**Band gap as a selection criterion for crystals that contain oxygen**

Among 8 crystals that contain oxygen, which one has a band gap of 4.0 eV, to within 0.1 eV? Candidates are calculated one after the other with r2SCAN+D4 in the unnamed plane-wave code.

For all candidates, the formation energy has already been calculated. The values are collected below.

```
candidate,structure,formation energy (eV/atom)
ZnAlGaO4,Imma,-2.50
SrZn2O3,Immm,-2.10
Sr3Al2O6,I4/mmm,-3.21
Ga2O3,C2/m,-2.14
GaInCdO4,Imma,-1.81
AlGaO3,R-3,-2.74
Na2SO4,Fddd,-2.01
Bi8TeSe3O8,C2/m,-1.07
```

Earlier results for crystals that contain oxygen show that those with a higher formation energy mostly have a smaller band gap. This relation is used to guide the choice of candidates.

1. The first candidate is AlGaO3, whose band gap comes out as 5.1 eV.
2. This is too high, so a crystal with a higher formation energy is chosen next: ZnAlGaO4, with a formation energy of −2.50 eV/atom. It gives 4.0 eV.

With this result the search is complete after two runs. The crystal matches 4.0 eV within the tolerance.